# Identification of a crystal with a given mean nearest-neighbour distance among crystals of space group R3m that contain selenium

One of 11 crystals of space group R3m that contain selenium is to be identified whose mean nearest-neighbour distance comes to 2.67 Å, within 0.01 Å. The candidates are calculated in turn with PBEsol in VASP 6.6.1. For all candidates the mean atomic mass is available in advance. It is listed below.

| candidate | mean atomic mass (u) |
|---|---|
| Na2Cd3SeS3 | 62 |
| Mg4Se3S | 46 |
| CsSe3Cl | 81 |
| MgSnSeC | 58 |
| CrCdTeSe | 93 |
| HfSn3Se4S4 | 82 |
| HgCdSe2 | 118 |
| CdHg6Te4Se3 | 147 |
| MgGaInSe4 | 75 |
| Zn8Se5S3 | 63 |
| AgBiSe2 | 119 |

The selection relies on a trend found earlier for crystals of space group R3m that contain selenium: a higher mean atomic mass mostly accompanies a larger mean nearest-neighbour distance.

The first candidate is Mg4Se3S, whose mean nearest-neighbour distance comes out as 2.52 Å.

Too low a result calls for a higher mean atomic mass. The candidate CsSe3Cl, at 81 u, gives 2.67 Å.

This is the crystal that was looked for, and the search stops here.